This workflow searches 8 crystals of space group P3m1 for one whose band gap equals 1.81 eV to within 0.07 eV, calculating candidates one after another with LDA in FLEUR. Before these calculations, the crystal structures had been relaxed with a different method, r2SCAN. Each candidate's mean atomic mass is already known and serves as a guide. The values are listed below.

```
candidate   mean atomic mass (u)
TiWN2                      64.93
HfTaNbN3                   82.39
YAlP2                      44.46
Ge3Pb                     106.27
YAlAs2                     66.43
YAlN2                      35.98
Cd5HgTe3S3                103.47
GeC                        42.32
```

Among crystals of space group P3m1, earlier results show that those with a higher mean atomic mass mostly have a smaller band gap. This guides the choice of the next candidate.

The first candidate is Ge3Pb, whose band gap comes out as 0.00 eV.

Since the result lies below the target, a crystal with a lower mean atomic mass is taken next: YAlP2, at 44.46 u, which gives 1.22 eV.

With the last result too low, YAlN2 is chosen next for its lower mean atomic mass of 35.98 u. Its calculation gives 1.76 eV.

This crystal is therefore the one the search was looking for, and the search ends after three runs.